Finding the strain along [100] under uniaxial stress that gives TeO2 (P2_12_12_1) a target volume per atom

We run VASP 6.6.1 with PBE at several values of the strain along [100] under uniaxial stress until the volume per atom of TeO2 (P2_12_12_1) lies within 0.02 Å³ of 16.93 Å³. Runs are possible only at 0, +0.8, +1.6 and +2.4 %, and the search therefore stays within this set.

We begin with a run at 0 %. It gives 16.82 Å³.
The current value is too low. Since stretching a crystal usually gives it more volume, the search moves to +0.8 %, which gives 16.93 Å³.
This is close enough to the target of 16.93 Å³, and the protocol ends after two runs.